We seek the biaxial strain in the (001) plane at which MgSb2O6 (P4_2/mnm) has a volume per atom of 11.9 Å³ (tolerance 0.1 Å³). The volume per atom is calculated with PET-OMat-S+D3(BJ), using UPET 0.3.1. The runs are restricted to -1.5, 0, +1.5 and +3 %, and no other settings are available.

Run 1 at 0 %: 11.4 Å³. So far the result is too low, and stretching a crystal usually gives it more volume. This points to +1.5 %, where we obtain 11.7 Å³. A straight line through the two latest results meets the target near +2.5 %, so the next run is at +3 %: 11.9 Å³. This is within the tolerance of the target, so the search ends here.

The table below lists every run described above, in the order in which it was carried out.

```
strain (%)  volume per atom (Å³)
0                           11.4
1.5                         11.7
3                           11.9
```